Finding a target work function for TiRu (CsCl type) by varying the thickness of a film with (110) faces

Using vdW-DF-cx in Quantum ESPRESSO, we calculate the work function of TiRu (CsCl type) at several settings of the thickness of a film with (110) faces, looking for the one that gives 4.619 eV within 0.005 eV. The structures used here were relaxed beforehand with r2SCAN, another method. Runs are available at 6.5, 8.6, 10.8 and 12.9 Å and at no other settings.

A first calculation at 8.6 Å yields 4.698 eV.

We are above the target, so we need a second point to see the trend. At 6.5 Å we get 4.723 eV.

Since the value moved away from the target, we switch direction and run at 10.8 Å, which gives 4.633 eV.

We moved in the right direction, just not far enough. At 12.9 Å we get 4.616 eV.

That result is close enough to 4.619 eV, and we can stop.